### Finding a crystal with a chosen change in volume per atom among point defects in crystals that contain sulfur

Among 17 point defects in crystals that contain sulfur, I looked for one with a change in volume per atom of −0.4 %, within 0.1 %. I calculated the change in volume per atom with PET-OMat-S+D3(BJ) in UPET, one candidate at a time.

Here are the candidates with their distance to the site's neighbours, as found in earlier calculations:

| candidate | crystal structure | defect | mean distance to neighbours (Å) |
|---|---|---|---|
| SiS2 | CdI2 type | Fe-doped, cell of 27 atoms | 2.274 |
| MgZn3SeS3 | R3m | In-doped, cell of 32 atoms | 2.496 |
| Zr2TeSO2 | P2_1 | Br-doped, cell of 24 atoms | 2.767 |
| WSeS | P-6m2 | Cr-doped, cell of 36 atoms | 2.442 |
| PtSnSe2S2 | P2/m | Nb-doped, cell of 24 atoms | 2.584 |
| MoSeS | P6_3mc | Sb-doped, cell of 24 atoms | 2.731 |
| BPS4 | I222 | 16.7% Ge, +2.4% biaxial strain in the (001) plane | 2.217 |
| W2Mo2Se7S | Cm | I-doped, cell of 24 atoms | 2.718 |
| HfTiS4 | P-3m1 | Bi-doped, cell of 24 atoms | 2.932 |
| Hf2TiS6 | P-3m1 | 12.5% In | 2.599 |
| PtSnS4 | P2/m | Nb-doped, cell of 24 atoms | 2.501 |
| ZrTiSeS3 | P3m1 | Hf-doped, cell of 24 atoms | 2.523 |
| Sn4SeS7 | Pm | 7.14% P | 2.587 |
| Zn2In2S5 | R3m | Ga-doped, cell of 36 atoms | 2.358 |
| Sn2Se3S | P2/m | Br-doped, cell of 24 atoms | 2.919 |
| Cd2HgS3 | P3m1 | P-doped, cell of 36 atoms | 2.467 |
| WMoS4 | P-6m2 | In-doped, −3% biaxial strain in the (0001) plane, cell of 24 atoms | 2.538 |

The choice of candidates follows earlier results for point defects in crystals that contain sulfur: there, those whose distance to the site's neighbours is larger mostly have a change in volume per atom that is larger as well.

I calculated Bi-doped HfTiS4 first. The result was 2.3 %.

To bring the value down, I turned to a crystal with a smaller distance to the site's neighbours. That was P-doped Cd2HgS3, at 2.467 Å, which gave 0.2 %.

A linear estimate from the last two results points to a distance to the site's neighbours of about 2.334 Å. Among those left, Ga-doped Zn2In2S5 with 2.358 Å comes closest, and its result was 0.6 %.

Ga-doped Zn2In2S5 did not follow the rule of thumb: its result moved away from the target. So the distance to the site's neighbours is only part of the picture, and the search continued. Since the result was too high, the next candidate needed a smaller distance to the site's neighbours. I chose BPS4 with 16.7% Ge, with 2.217 Å, and got −0.6 %.

A straight line through the last two results puts the target at a distance to the site's neighbours of about 2.240 Å. Of the candidates left, Fe-doped SiS2 comes nearest with 2.274 Å, and it gave −0.4 %.

This crystal is the one I was looking for, so the search ends here.